## Selecting from crystals of space group R-3c by volume per atom

The question here is which of 13 crystals of space group R-3c has a volume per atom of 17.69 Å³, within 0.30 Å³. The volume per atom was calculated with PBE in SIESTA 5.4.2, for one candidate at a time. Before the search, the mean atomic mass of each candidate was already available. It is listed below.

| candidate | mean atomic mass (u) |
|---|---|
| NaNO3 | 17.00 |
| Cs6Br4O | 103.01 |
| TaAgO3 | 67.36 |
| Lu2O3 | 79.59 |
| NbCu5 | 68.44 |
| TiBiO3 | 60.97 |
| LiNbO3 | 29.57 |
| InBO3 | 34.73 |
| LiWO3 | 47.76 |
| PtPb4O6 | 101.81 |
| LiNO3 | 13.79 |
| LaAlO3 | 42.78 |
| Y2O3 | 45.16 |

Among crystals of space group R-3c, a higher mean atomic mass mostly goes with a larger volume per atom, according to earlier results. This guides which candidate to try next.

We started with InBO3, which gives 10.98 Å³. The result falls short of the target, which points to a crystal with a higher mean atomic mass. For TiBiO3, with 60.97 u, the value is 12.50 Å³. This is too low, so the next candidate should have a higher mean atomic mass. We chose Lu2O3, with a mean atomic mass of 79.59 u, which gives 14.03 Å³. This is below the target, so we turned to PtPb4O6, whose mean atomic mass of 101.81 u is higher. Its result is 17.13 Å³. Fitting a straight line to the last two results gives a mean atomic mass of about 105.82 u for the target. The next candidate is Cs6Br4O (103.01 u), the nearest one remaining, which gives 44.11 Å³. The search did not yield a suitable crystal for the target of 17.69 Å³. Based on the values obtained and the rule used to choose candidates, such a crystal should have a mean atomic mass between 101.81 u and 103.01 u. There is no untried candidate in this range. The nearest value was that of PtPb4O6, 17.13 Å³.